Finding the right thickness of a film with (11-20) faces for a chosen electron affinity in ZrZnN2 (P3m1)

At which thickness of a film with (11-20) faces does the electron affinity of ZrZnN2 (P3m1) reach 1.91 eV, to within 0.02 eV? Calculations with HSE06 in the unnamed plane-wave code can answer that. The calculations can only be run at a fixed set of settings: 4.9, 6.5, 8.2 and 9.8 Å.

The first run, at 8.2 Å, gives 1.65 eV.

That is too low, and one run does not show which way to go, so a second run is made at 6.5 Å. It gives 1.67 eV.

The last step went the right way but not far enough, so the next run goes further, to 4.9 Å. It gives 1.91 eV.

That is within the tolerance, so the search ends after three runs.

All the runs mentioned so far appear in the table below, listed in the order in which they were made.

\begin{tabular}{lr}
\hline
thickness (Å) & electron affinity (eV) \\
\hline
8.2 & 1.65 \\
6.5 & 1.67 \\
4.9 & 1.91 \\
\hline
\end{tabular}